### Looking through crystals of space group P-3m1 that contain nickel to match a required density

The question was which of 16 crystals of space group P-3m1 that contain nickel would reach a density of 7.40 g/cm³, to within 0.40 g/cm³. To answer it, the density was calculated for one candidate after another with EAM, using LAMMPS 22 Jul 2025.

The mean atomic mass of each candidate was already known and is listed in the following table.

| candidate | mean atomic mass (u) |
|---|---|
| Ni3Pd | 71 |
| AlNi2 | 48 |
| Co2NiW3 | 121 |
| Fe2Ni9Pt | 70 |
| Co3Ni2Ag | 67 |
| Al3CoNi2 | 43 |
| Ni2Pt | 104 |
| Fe8Ni3Pt | 68 |
| FeNi4Pd | 66 |
| Fe8Ni3Cu | 57 |
| Fe3Co2Ni | 57 |
| NiCu | 61 |
| Al2Ni | 38 |
| Al3Ni2 | 40 |
| Co3Ni2Cu | 60 |
| Fe8CoNi3 | 57 |

Since earlier results for crystals of space group P-3m1 that contain nickel mostly paired a higher mean atomic mass with a higher density, this was used to decide which candidate to try.

First, FeNi4Pd was calculated, giving a density of 9.28 g/cm³. Because the result was too high, the search turned to a lower mean atomic mass. AlNi2, with a mean atomic mass of 48 u, gave 7.36 g/cm³. This was the crystal that was being looked for, so the search ended.